# The biaxial strain in the (0001) plane at which BiFeO3 (R3c) reaches a target volume per atom

This section records a search for the biaxial strain in the (0001) plane that brings the volume per atom of BiFeO3 (R3c) to 13.31 Å³, with a tolerance of 0.01 Å³. All runs use MACE-MPA-0 in MACE 0.3.16. Calculations are available only at the following settings: 0, +0.5, +1 and +1.5 %.

The first setting tried is 0 %, and the value there is 13.13 Å³. Because stretching a crystal usually gives it more volume, a value that is too low points the search towards +0.5 %, where the result is 13.22 Å³. The last two runs, joined by a straight line, point to about +1.00 %. The nearest setting that can be used is +1 %, giving 13.31 Å³. That is close enough to 13.31 Å³, and no further runs are made. In total three runs were needed.